## A target volume per atom among crystals of space group P3m1

Goal: a volume per atom of 32.58 Å³, within 0.90 Å³, among 12 crystals of space group P3m1. Method: PET-OMat-S in UPET 0.3.1, applied to one candidate after another. Each candidate's mean atomic mass is known in advance, as follows:

```
candidate  mean atomic mass (u)
Ga2InSb2N                 85.30
TiPbAsN                   86.00
B3BiSbAs                  73.02
Ti2Nb3VN6                 42.45
Si3Sn2Pb3                117.91
Co3IrRu3                  96.03
InAgSeS                   83.43
Cd3TeSe2                 103.80
VSi5C6                    21.95
NbGe2Pb2C                110.76
Co3RhRu2                  80.31
GaCuSe2                   72.80
```

For crystals of space group P3m1, mean atomic mass and volume per atom tend to rise together. A higher mean atomic mass mostly means a larger volume per atom. This trend steers the search.

1. We calculate VSi5C6 first. Its volume per atom is 10.68 Å³.
2. The last result is too low. So the next candidate has a higher mean atomic mass: Cd3TeSe2, at 103.80 u. It gives 31.98 Å³.

This is the crystal we were looking for. Its result matches the target, 32.58 Å³.